# Finding the right biaxial strain in the (001) plane for a chosen minimum direct gap in Ga2TeSe2 (P1)

The aim here is to find the biaxial strain in the (001) plane at which Ga2TeSe2 (P1) has a minimum direct gap of 1.520 eV, give or take 0.005 eV, using calculations with r2SCAN in GPAW 26.7.0. Only certain settings are open to the calculations here, namely -2.4, 0, +1.2 and +2.4 %.

At 0 %, the starting point, the result is 1.594 eV. So far the value is too high, and with a single run there is no telling which direction helps. At -2.4 %, the second run gives 1.608 eV. Since the result moved the wrong way, +2.4 %, on the opposite side, comes next, with 1.517 eV. Close enough to the target of 1.520 eV, that result ends the search. If we interpolate between the runs, the setting for exactly 1.520 eV is about +2.31 %.